Calculations with LDA in VASP 6.6.1 determine the biaxial strain in the (001) plane at which the minimum direct gap of Zn2SiGeN4 (P2_1) comes to 2.794 eV, within 0.010 eV. The available settings are limited to -0.5, 0, +0.5 and +1 %.

Starting at 0 % gives a value of 2.889 eV. This is too high, and one run does not show which way to go. A second run at +0.5 % gives 2.828 eV. A linear estimate from the last two results puts the target near +0.78 %. The closest setting is +1 %, which gives 2.759 eV. The search ends without a match. The target of 2.794 eV lies between the results for +0.5 % and +1 %, which are adjacent settings. Neither is within the tolerance. The nearer one is +0.5 %, with 2.828 eV, and linear interpolation puts the target at about +0.75 %.